Choosing the share of Ge replaced by Sn that gives Si5Ge3 (Amm2) a wanted longitudinal speed of sound

The question here is at which share of Ge replaced by Sn the longitudinal speed of sound of Si5Ge3 (Amm2) reaches 6.0 km/s, within 0.1 km/s, and we answer it with PET-OMat-S calculations in UPET. We're limited here, because the only settings available for a run are 0, 33.3, 66.7 and 100 %.

Beginning at 0 %, the result is 6.5 km/s.

The first run lay at the limit of the available settings, and its value is too high. Of the settings left, 66.7 % is taken next. The result is 5.6 km/s.

Following a straight line through the last two results lands us near 37 %. Running at the closest setting, 33.3 %, we get 6.0 km/s.

This lands close enough to 6.0 km/s, so we are done after three runs.